The question is which of 9 crystals that contain carbon reaches a bulk modulus of 306.8 GPa, with a tolerance of 9.0 GPa. Candidates are calculated individually with PET-OMat-S in UPET. Earlier calculations provide the formation energy of all candidates. They are collected in the table below.

<table>
<tr><th>candidate</th><th>structure</th><th>formation energy (eV/atom)</th></tr>
<tr><td>Si12Sn3C</td><td>P3m1</td><td>0.192</td></tr>
<tr><td>Ta2W4C5N</td><td>Cm</td><td>-0.302</td></tr>
<tr><td>ZrRuC</td><td>P-62m</td><td>-0.311</td></tr>
<tr><td>GeSn3C2</td><td>Cm</td><td>0.675</td></tr>
<tr><td>ThIn4C4</td><td>I4/m</td><td>0.731</td></tr>
<tr><td>Ge3C</td><td>C2/m</td><td>0.421</td></tr>
<tr><td>NbSiC2</td><td>R3m</td><td>0.130</td></tr>
<tr><td>Ta2SiC</td><td>R-3m</td><td>-0.392</td></tr>
<tr><td>Ta5VC6</td><td>C2/m</td><td>-0.595</td></tr>
</table>

The candidates are crystals that contain carbon. For such crystals that contain carbon, earlier results link a higher formation energy with a lower bulk modulus in most cases. The choice relies on this link.

The first calculation, for NbSiC2, yields a bulk modulus of 184.5 GPa. Since the value is below the target, a crystal with a lower formation energy is chosen next. This is Ta5VC6 (-0.595 eV/atom), which gives 307.6 GPa. With this result the target of 306.8 GPa is met, and the search stops after two runs.